This section determines the share of S replaced by Se that brings the lattice parameter c of MoS2 (R3m) to 18.2175 Å, to within 0.0600 Å, using LDA as implemented in SIESTA 5.4.2. Calculations are available only at the settings 0, 25, 50, 87.5 and 100 %.

The first run, at 50 %, gives 18.6843 Å.

Since the result is too high and its dependence on the setting is not yet known, a second calculation is made at 87.5 %, giving 18.8824 Å.

Because the last step increased the distance to the target, the direction is reversed, and the run at 25 % gives 18.2528 Å.

The result at 25 %, 18.2528 Å, agrees with 18.2175 Å within the tolerance, and the search stops after three runs.